For Rb2GeSe3 (C2/m), I searched for the biaxial strain in the (001) plane that sets its mean nearest-neighbour distance to 2.6993 Å, within 0.0006 Å, using PBEsol in VASP. I could only run the calculations at -1.5, 0, +1.5 and +3 %, so the answer has to come from those settings.

At -1.5 %, the result is 2.6912 Å.
So far the value was too low. It is well established that stretching a crystal usually moves its atoms apart, so the next setting to try was +1.5 %, and it gave 2.7007 Å.
Since -1.5 % and +1.5 % bracket the target, the next run is at 0 %, in between. It gives 2.6975 Å.
Neither 0 % nor +1.5 % comes close enough, even though these neighbouring settings bracket the target of 2.6993 Å. Of the two, +1.5 % gets nearer, with 2.7007 Å. Drawing a straight line between their results, I estimate the target would be reached at about +0.8 %.